Looking for a crystal with a chosen ionisation energy among films that contain antimony

Among 10 films that contain antimony, I searched for the one whose ionisation energy is 5.049 eV, with a tolerance of 0.020 eV. I calculated the ionisation energy for each candidate in turn using HSE06 in VASP 6.6.1. Before these calculations, I had relaxed the crystal structures with r2SCAN. For each candidate, the band gap is known from earlier calculations, as shown in the following table.

```
candidate	crystal structure	film	band gap (eV)
Al2InSb3(100)	I-4m2	11.1 Å	1.144
AlIn2SbP2(010)	Imm2	4.3 Å	1.644
CdSiSbN(11-20)	P3m1	3.9 Å	2.432
CaMg2Sb2(10-11)	P-3m1	10.6 Å	1.616
Ge2Sb2Te5(010)	Cm	9.0 Å	0.174
Al3BiSbAs(11-20)	P3m1	4.3 Å	2.152
AlIn2Sb3(100)	I-4m2	6.8 Å	0.669
GaIn2Sb2As(11-20)	P3m1	8.8 Å	1.346
Al4Sb3As(11-20)	R3m	10.7 Å	1.194
SrCaSb(100)	I4/mmm	9.7 Å	0.342
```

My choice was guided by a trend in earlier results for films that contain antimony: those with a larger band gap mostly also have a higher ionisation energy.

I started with Al4Sb3As(11-20), which gave 5.366 eV. This was too high, so I chose a crystal with a smaller band gap next: Al2InSb3(100), whose band gap is 1.144 eV. It gave 5.104 eV. The value was too high. I therefore picked AlIn2Sb3(100), with a smaller band gap of 0.669 eV, and got 5.055 eV. This crystal is the one I was looking for, so the search ended there.